Which of 11 molybdenum vacancies in crystals that contain sulfur has a defect formation energy of 3.94 eV, within 0.20 eV? Each candidate is calculated in turn. The calculations use rev-vdW-DF2 in VASP.

Each candidate already has a calculated outward shift of the neighbours. The values are as follows.

\begin{tabular}{lrrr}
\hline
candidate & crystal structure & defect & mean outward shift of neighbours (Å) \\
\hline
Mo2TeSe2S & P3m1 & Mo vacancy (next to 3 S and 3 Se), cell of 23 atoms & 0.01 \\
TiMoS4 & R3m & Mo vacancy, cell of 23 atoms & 0.08 \\
WMoTe3S & P3m1 & Mo vacancy, cell of 23 atoms & -0.09 \\
W2Mo2SeS7 & P3m1 & Mo vacancy (site 1 of 2), cell of 35 atoms & 0.04 \\
Mo4Te3Se2S3 & Cm & Mo vacancy (next to 1 S, 2 Se and 3 Te), cell of 23 atoms & -0.03 \\
TiMo3Se4S4 & Pmm2 & Mo vacancy (site 1 of 3), cell of 23 atoms & 0.07 \\
NbMoSe2S2 & P-6m2 & Mo vacancy, cell of 23 atoms & -0.02 \\
Mo4Se7S & P3m1 & Mo vacancy (site 4 of 4), cell of 35 atoms & 0.04 \\
MoTeS & P3m1 & Mo vacancy (site 4 of 4), cell of 35 atoms & -0.08 \\
Mo2Te3S & P3m1 & Mo vacancy (next to 6 Te), cell of 23 atoms & -0.09 \\
TiMo3S8 & P-6m2 & Mo vacancy (site 1 of 2), cell of 35 atoms & 0.06 \\
\hline
\end{tabular}

Among molybdenum vacancies in crystals that contain sulfur, a larger outward shift of the neighbours mostly goes with a higher defect formation energy. Earlier results show this. The choice of candidate follows from it.

1. The Mo vacancy in W2Mo2SeS7 is calculated first. Its defect formation energy is 6.66 eV.
2. Too high. The next pick is the Mo vacancy in MoTeS, whose outward shift of the neighbours is smaller, at -0.08 Å. The result is 2.63 eV.
3. A straight line through the last two results puts the target at an outward shift of the neighbours of about -0.04 Å. Of the remaining candidates, the Mo vacancy in Mo4Te3Se2S3 comes nearest, at -0.03 Å. It gives 3.54 eV.
4. Drawn straight through the last two results, the line meets the target near -0.01 Å in outward shift of the neighbours. The Mo vacancy in NbMoSe2S2 comes nearest of the rest, at -0.02 Å. The value is 4.98 eV.

After four runs, the search stops. The wanted crystal should have an outward shift of the neighbours from -0.03 Å to -0.02 Å. That follows from the results and the rule used so far. No candidate left to try lies in this interval. The closest result is that of the Mo vacancy in Mo4Te3Se2S3, with 3.54 eV.